The question for HfTi4Se10 (P-3m1) is which biaxial strain in the (0001) plane gives a volume per atom of 20.64 Å³ within 0.05 Å³. Runs with PBE+D3(BJ) in GPAW settle it. Runs are possible only at -1.6, -0.8, 0, +0.8 and +1.6 %, so the answer is limited to these settings.

A first run at 0 % yields 21.19 Å³. So far the result is too high. It is known that stretching a crystal usually gives it more volume. This points to -0.8 % as the next setting, which yields 20.93 Å³.

A linear estimate from the last two runs puts the target near -1.69 %. We run at -1.6 %, the closest available setting, and obtain 20.67 Å³. This is within the tolerance, so the search stops here.

Table of runs to date, in the order performed:

| strain (%) | volume per atom (Å³) |
|---|---|
| 0 | 21.19 |
| -0.8 | 20.93 |
| -1.6 | 20.67 |